# Data on Ti2Mo2Si3Ge (Pm): volume per atom versus biaxial strain in the (001) plane

Calculations with PET-OMAD-S in UPET were used to determine at which biaxial strain in the (001) plane the volume per atom of Ti2Mo2Si3Ge (Pm) comes to 14.88 Å³, within 0.01 Å³. Runs are available at -1, -0.5, 0, +0.5 and +1 % and at no other settings, which means the setting in question can only be one of these.

A first calculation at -0.5 % yields 14.82 Å³. It is known that stretching a crystal usually gives it more volume. With the current value too low, this pointed the search toward 0 %, and the run there gave 14.88 Å³. Since the value is within the tolerance, the search ends at this run, having used two runs in total.